Searching crystals that contain potassium for a given mean nearest-neighbour distance

Among 12 crystals that contain potassium, we are looking for one with a mean nearest-neighbour distance of 3.505 Å, within 0.060 Å. We compute the mean nearest-neighbour distance for one crystal after another, using PBE+D3(BJ) in ABINIT 10.8.3.

We don't have to calculate the mean atomic mass. It is already known for all candidates:

```
candidate  structure  mean atomic mass (u)
KBr        rock salt                 59.50
K2CaH2I2      P4/mmm                 53.44
KClO3            R3m                 24.51
KAlAgF5         Pmmm                 33.62
K2ICl         P4/mmm                 60.14
K4ICl3         Pm-3m                 48.71
K2CaH2Br2     P4/mmm                 40.01
K4I3Cl         Pm-3m                 71.57
KI         rock salt                 83.00
K2AlF5        P4/mmm                 25.02
KCl        rock salt                 37.27
K2CaH2Cl2     P4/mmm                 27.31
```

For crystals that contain potassium, earlier results suggest that a higher mean atomic mass mostly goes with a larger mean nearest-neighbour distance. That tells us which candidate to try.

1. We start with KBr, and its mean nearest-neighbour distance comes out as 3.282 Å.
2. As the result falls short of the target, K4I3Cl, with a higher mean atomic mass of 71.57 u, is calculated next and gives 3.441 Å.
3. A straight line through the last two results puts the target at a mean atomic mass of about 76.43 u. Of the crystals left, KI comes closest with 83.00 u, and it gives 3.506 Å.

This is the one, so we stop the search here.